Using r2SCAN in VASP 6.6.1, we search for the strain along [001] under uniaxial stress that gives TaAgW3 (Cm) a uniaxial stress of 6.65 GPa, within a tolerance of 0.70 GPa. Only the settings -2, -1, +1 and +2 % can actually be computed here.

The first run, at +1 %, gives 3.28 GPa. The current value is too low. From physics, more stretching needs more tensile stress, so the search moves on to +2 %. The result is 6.16 GPa. This lands close enough to 6.65 GPa, and we stop.